Target volume per atom for V3Al2N (P4_132): a search over biaxial strain in the (001) plane

The aim of this search is to find the biaxial strain in the (001) plane at which the volume per atom of V3Al2N (P4_132) reaches 11.79 Å³, within 0.02 Å³. Each setting is checked by a calculation with PBEsol in VASP 6.6.1. The available settings are 0, +1, +2 and +3 %, and runs at any other setting are not possible.

The search begins at +3 %, where the calculation gives 12.25 Å³. It is known that stretching a crystal usually gives it more volume. With the value so far too high, the workflow continues on the side this indicates and calculates +1 %, which yields 11.93 Å³. The linear estimate from the last two runs is about +0.1 %. Taking the nearest available setting, 0 %, the calculation gives 11.78 Å³. The result is within the tolerance, so the workflow accepts it and stops the search.